Finding a crystal with a given effective hole mass among crystals of space group Pm that contain sulfur

For 12 crystals of space group Pm that contain sulfur, the aim was to find one with an effective hole mass of 0.740 mₑ, within 0.020 mₑ. The effective hole mass was obtained one candidate at a time, with r2SCAN+D3(BJ) in GPAW 26.7.0.

The band gap of each candidate is known from earlier calculations and is listed below.

```
candidate      band gap (eV)
W4TeSe3S4                0.8
W2Mo2SeS7                1.0
ZrHfSn2S8                1.3
W2Mo2TeSe4S3             0.8
W4Se3S5                  1.1
WMoSe3S                  1.0
Al7GaTe3Se3S2            1.4
WMoTeSe2S                0.8
W3MoTe2Se2S4             0.8
TaInSe2S2                0.4
Ga8Te3Se3S2              1.1
Mo4Se7S                  0.9
```

Among crystals of space group Pm that contain sulfur, earlier results indicate that the effective hole mass is mostly smaller where the band gap is larger. This served as a guide in the search. First, W2Mo2TeSe4S3 was calculated, with a result of 0.933 mₑ. The result exceeded the target, and W2Mo2SeS7, whose band gap was 1.0 eV, was chosen for its larger band gap. It gave 0.734 mₑ. With this value the target of 0.740 mₑ is reached within the tolerance, and this crystal was taken as the answer after two runs.